This search targets a minimum direct gap of 2.76 eV, within 0.02 eV, for AlP (zinc blende), varying the biaxial strain in the (110) plane. All runs use PBE in VASP 6.6.1. Runs can be performed at -0.8, 0, +0.8 and +1.6 %, and at no other setting.

Run 1 is made at 0 % and gives 3.09 eV.

The value is too high. One run does not indicate the direction, so a second run follows at +0.8 %, giving 2.93 eV.

Linear estimation from the last two runs places the target near +1.65 %. The closest available setting, +1.6 %, gives 2.75 eV.

This is within the tolerance, and the search was stopped after three runs.